For In2S3 (R-3c), the minimum direct gap should come to 0.803 eV, within 0.020 eV. Calculations with PBE in CP2K determine the biaxial strain in the (11-20) plane needed. All structures were taken after a relaxation with PBEsol. Calculations are available only at the following settings: -1.5, 0, +1.5 and +3 %.

At 0 %, the result is 0.741 eV. The value is below the target, but the direction is not yet known, so we try +1.5 %. This gives 0.571 eV. Reversing direction, the run at -1.5 % gives 0.802 eV. The result is close enough to the target of 0.803 eV, and the search stops here.